**Minimum direct gap across crystals of space group Fmm2 that contain nitrogen: locating a match**

The search covers 8 crystals of space group Fmm2 that contain nitrogen. Goal: a minimum direct gap of 0.98 eV, within 0.07 eV. Each candidate is run separately with PBEsol in GPAW.

For each candidate, earlier calculations have already given the formation energy:

| candidate | formation energy (eV/atom) |
|---|---|
| Rb2Zr2Au2PN3 | -0.522 |
| Rb2Ti2Au2PN3 | -0.423 |
| La3GeN3O2 | -1.874 |
| Rb2Ti2Ag2PN3 | -0.334 |
| Rb2Ti2Cu2PN3 | -0.615 |
| Cs2Zr2Au2PN3 | -0.520 |
| Lu3GeN3O2 | -1.865 |
| Y3GeN3O2 | -1.961 |

Among crystals of space group Fmm2 that contain nitrogen, those with a higher formation energy mostly have a smaller minimum direct gap, according to earlier results. The choice follows that.

First up: La3GeN3O2. Result: 2.06 eV. Too high. A crystal with a higher formation energy comes next: Rb2Ti2Cu2PN3, at -0.615 eV/atom. It gives 0.95 eV. That matches 0.98 eV within the tolerance, so this is the crystal.